Target linear thermal expansion coefficient at 300 K among crystals with the half-Heusler structure

The search covers 10 crystals with the half-Heusler structure. Linear thermal expansion coefficient at 300 K is calculated successively with PBEsol in VASP until a value within 0.40 ×10⁻⁶/K of 6.79 ×10⁻⁶/K is found. Earlier calculations give the following bulk modulus for each candidate.

```
candidate  bulk modulus (GPa)
LiHgP                      61
ScAgSn                     87
MgNiSb                     93
LuPtSb                    116
LiZnSb                     47
RuWSi                     243
MgCuSb                     75
LiZnAs                     60
CdAgSb                     73
LiZnP                      70
```

For crystals with the half-Heusler structure, earlier results indicate that the linear thermal expansion coefficient at 300 K is mostly smaller where the bulk modulus is higher. Candidates are selected accordingly. Candidate 1: LiHgP, result 17.93 ×10⁻⁶/K. The result exceeds the target. The next choice, RuWSi, has a higher bulk modulus of 243 GPa and gives 4.66 ×10⁻⁶/K. Since the value is below the target, LuPtSb is chosen for its lower bulk modulus (116 GPa). Result: 9.22 ×10⁻⁶/K. No untried candidate has a bulk modulus in the interval from 116 GPa to 243 GPa, which is where the results so far and the search rule place the wanted crystal. The search therefore ended without finding it. The closest result was 4.66 ×10⁻⁶/K, obtained for RuWSi.